### The volume per atom across crystals of space group P3m1 and the search for a target value

Using PBEsol in VASP, we calculate the volume per atom of 15 crystals of space group P3m1 one by one until a value of 19.01 Å³, within 0.60 Å³, is found. The mean atomic mass of each candidate is already known and is listed below.

```
candidate  mean atomic mass (u)
CaGaAgSb2                  92.2
NbCrN2                     43.2
TiSnS                      66.2
AuSbSe2                   119.2
InAgAuPd3                 123.2
AuPdSnBi                  157.8
ScBi3O6                    76.8
Sn3C                       92.0
Zn2SnO3                    49.6
BaInAuAs2                 119.8
BaTiO3                     46.6
LaSc3O6                    37.0
Al3SbAsN                   48.6
MnSnAsN                    65.6
Ni2TeO                     65.2
```

Among crystals of space group P3m1, a higher mean atomic mass has mostly gone together with a larger volume per atom in earlier results, and the choice of candidates is guided by this.

1. A first calculation for NbCrN2 yields 11.41 Å³.
2. The value falls short of the target, so we turn to a higher mean atomic mass and calculate CaGaAgSb2 (92.2 u), which yields 26.13 Å³.
3. The last two results define a straight line that reaches the target at a mean atomic mass of about 68.5 u. The nearest candidate still available is TiSnS, with 66.2 u, and its result is 18.98 Å³.

The search thus ends with this crystal, which meets the target within the tolerance.